# A search for mean nearest-neighbour distance among crystals that contain platinum

The aim is to find, among 11 crystals that contain platinum, one with a mean nearest-neighbour distance of 2.737 Å, give or take 0.010 Å. Candidates are calculated one by one with PBE in the unnamed plane-wave code. Here is the mean atomic mass of every candidate, which is known beforehand.

\begin{tabular}{lr}
\hline
candidate & mean atomic mass (u) \\
\hline
Co2PdPtSi3Ge (Pm) & 72.03 \\
Al4PtIr2 (C2/m) & 98.21 \\
FePd6Pt (Cmcm) & 111.18 \\
Cu6PtAs (Fm-3m) & 81.41 \\
K4MnPtF12 (R-3m) & 35.24 \\
CoNiPt (P3m1) & 104.24 \\
Fe4Co3Pt (P4/mmm) & 74.41 \\
Al3CuPt (P3m1) & 67.91 \\
Zr4Pd3PtSi4 (Pm) & 82.63 \\
MnFe2CoNi2Pt2 (C2/m) & 91.64 \\
TiPtSi2 (Pmc2\_1) & 74.78 \\
\hline
\end{tabular}

Earlier results for crystals that contain platinum show that those with a higher mean atomic mass mostly have a larger mean nearest-neighbour distance, which helps guide the choice. Candidate one is Al3CuPt, and it gives 2.493 Å. That is too low, so a crystal with a higher mean atomic mass is next: Al4PtIr2, whose mean atomic mass is 98.21 u. It gives 2.521 Å. Since the value falls short, we turn to FePd6Pt, with a higher mean atomic mass of 111.18 u. The result is 2.739 Å. That is a match, which ends the search after three runs.